### Selecting from crystals with the spinel structure by their lattice parameters a

This section searches 9 crystals with the spinel structure for a crystal with a lattice parameter a of 8.51 Å, to within 0.07 Å. Each candidate in turn is calculated in UPET with PET-OMat-S.

The table below lists the mean atomic mass of each candidate, which is already known.

```
candidate  mean atomic mass (u)
MnAl2O4                   24.70
Ti2AlO4                   26.67
K2WO4                     46.58
ZnAl2S4                   35.37
AlFe2O4                   28.95
Cr2CoO4                   32.42
Mg2TiO4                   22.92
Ga2CdS4                   54.30
MgCo2S4                   38.63
```

In the search that follows, one guide is the trend seen earlier for crystals with the spinel structure: where the mean atomic mass is higher, the lattice parameter a is mostly larger as well. We begin with MgCo2S4, which gives 9.79 Å. Above the target as it is, this result calls for a crystal with a lower mean atomic mass. The choice falls on MnAl2O4, with 24.70 u, which gives 8.30 Å. The linear estimate from the last two results is a mean atomic mass of about 26.66 u. Closest to this among those left is Ti2AlO4 at 26.67 u, giving 8.36 Å. A straight line through the last two results puts the target at a mean atomic mass of about 31.60 u. Of the crystals left, Cr2CoO4 comes nearest, at 32.42 u, and gives 8.49 Å. With this result inside the tolerance, the search among the crystals stops here.